**Matching a required volume per atom of ZrHfO4 (Pc) through the strain along [100] under uniaxial stress**

This search looked for the strain along [100] under uniaxial stress that gave ZrHfO4 (Pc) a volume per atom of 11.842 Å³, within 0.006 Å³. The volume per atom was calculated with MACE-MPA-0+D3(BJ), using MACE 0.3.16. Because runs were possible at -1, -0.5, 0, +0.5 and +1 % only, the search was restricted to this set of settings.

The first run, at +1 %, gave 11.883 Å³. At this point the value was too high. From physics, stretching a crystal usually gives it more volume. Following this, 0 % was run next and gave 11.826 Å³. A linear estimate based on the last two runs gave about +0.28 %. The run at the nearest available setting, +0.5 %, gave 11.855 Å³. The search ended without a suitable setting. The target of 11.842 Å³ lay between the results for 0 % and +0.5 %, which are neighbouring settings, but neither result was within the tolerance. The closer one was +0.5 %, with 11.855 Å³, and a straight line between the two results reached the target at about +0.28 %.